This section asks one question. What biaxial strain in the (001) plane gives Si3GeO8 (Cmmm) a minimum direct gap of 4.105 eV, within 0.020 eV? Runs with PBE in GPAW settle it. Before these calculations, the structures were relaxed with a different method, PBEsol. Only the settings -1.6, -0.8, 0, +0.8 and +1.6 % are available for runs.

At 0 %, the first run yields 3.903 eV.

This lies below the target. To learn which way to go, a second run follows at -1.6 %. It yields 4.110 eV.

The value falls within the tolerance. The search took two runs in all.

Between the runs, the value should equal 4.105 eV at about -1.561 %.